The question here is which biaxial strain in the (010) plane sets the density of Al4SbAsP2 (Pmm2) to 3.35 g/cm³, within 0.01 g/cm³, and we answer it with PET-OMat-S calculations in UPET. The available settings are -3, -2, -1 and 0 %, and no others.

The search begins at −1 %, where the result is 3.27 g/cm³.

The value so far is too low. Since stretching a crystal usually lowers its density, the next run moves to −3 %, which gives 3.35 g/cm³. The result meets the target within the tolerance, and the search stops after two runs.